The aim of this part was to find the biaxial strain in the (10-10) plane at which the mean nearest-neighbour distance of Ni3SeO6 (R3) reached 1.9039 Å, within 0.0005 Å. To answer this, calculations were run with PBEsol in the unnamed plane-wave code. Runs were possible only at the settings -0.5, 0, +0.5 and +1 %, so the calculations were limited to these values.

The first setting tried was 0 %, and the result was 1.9093 Å.
At this point the value was too high. From physics, stretching a crystal usually moves its atoms apart. Following this, −0.5 % was run next and gave 1.9042 Å.
The result was within the tolerance, and the search ended here after two runs.